# Searching among films with (110) faces that contain tellurium for a crystal with a given electron affinity

The task is to pick from 12 films with (110) faces that contain tellurium one whose electron affinity is 4.26 eV, to within 0.05 eV. I run PBE calculations in GPAW 26.7.0 for one candidate after another. All structures were first relaxed with PBEsol, and I used them as they were.

Here is the band gap of each candidate as known from earlier calculations.

| candidate | crystal structure | film | band gap (eV) |
|---|---|---|---|
| In2TeS(110) | Pmn2_1 | 7.8 Å | 0.799 |
| Hg2TeSe(110) | Pmc2_1 | 7.7 Å | 0.702 |
| AlCuTe2(110) | I-42d | 6.4 Å | 0.218 |
| BeTe(110) | zinc blende | 9.9 Å | 1.526 |
| Pb3TeSe2(110) | I4/mmm | 9.3 Å | 0.547 |
| Hg5Te3Se2(110) | – | 12 Å, Se at the surface | 0.294 |
| Pb5TeSe4(110) | C2/m | 8.2 Å | 1.008 |
| ZnTe(110) | zinc blende | 8.6 Å | 1.971 |
| InTe(110) | C2/m | 12.4 Å | 0.247 |
| HgTe(110) | – | 12 Å, Te at the surface | 0.456 |
| SiTe2(110) | I-42d | 15.5 Å | 0.952 |
| ZnCdTe2(110) | I-42d | 8.9 Å | 1.655 |

Among films with (110) faces that contain tellurium, a larger band gap has mostly gone with a smaller electron affinity in earlier results, and this guides my choice.

1. My first choice is Pb5TeSe4(110), which gives 3.44 eV.
2. The result is below the target. Next I try InTe(110), whose band gap is smaller (0.247 eV), and obtain 4.89 eV.
3. I draw a straight line through the last two results. It meets the target at a band gap near 0.578 eV, so I take Pb3TeSe2(110), with 0.547 eV, and get 3.77 eV.
4. The straight line through the last two results crosses the target at a band gap of about 0.416 eV. I therefore calculate HgTe(110) (0.456 eV), which gives 4.27 eV.

This crystal is the answer, and I need no further candidates.